# Screening crystals of two elements for a specified minimum direct gap

Among 11 crystals of two elements, a minimum direct gap of 5.5 eV (tolerance 0.2 eV) is sought. Each candidate is calculated in turn with PW91 using Elk. The crystal structures had been relaxed beforehand with PBE. For all candidates, the mean atomic mass is known beforehand:

| candidate | mean atomic mass (u) |
|---|---|
| SiO2 (rutile) | 20.0 |
| GeSe (R3m) | 75.8 |
| WO3 (ReO3 type) | 58.0 |
| ZnS (wurtzite) | 48.7 |
| MgS (wurtzite) | 28.2 |
| CdS (zinc blende) | 72.2 |
| CdS (wurtzite) | 72.2 |
| GaN (rock salt) | 41.9 |
| AlN (wurtzite) | 20.5 |
| CdTe (zinc blende) | 120.0 |
| BN (wurtzite) | 12.4 |

Trend from earlier results, limited to crystals of two elements: higher mean atomic mass, mostly smaller minimum direct gap. Candidates are picked accordingly.

The search starts with CdS (wurtzite), which gives 1.1 eV. The value is below the target, so BN comes next. Its mean atomic mass, 12.4 u, is lower, and its result is 8.3 eV. Linear estimate: mean atomic mass about 35.7 u. Nearest remaining candidate: GaN, at 41.9 u. Result: 2.4 eV. From the last two points, a linear estimate points to a mean atomic mass of roughly 26.4 u. MgS, with 28.2 u, is the nearest candidate left. Its result is 3.4 eV. This is too low, so the next candidate has a lower mean atomic mass: SiO2, with 20.0 u. It gives 5.0 eV. Outcome: none. Interval for the mean atomic mass, from the results and the search rule: 12.4 u to 20.0 u. Untried candidates in that interval: none. Closest result: SiO2, 5.0 eV.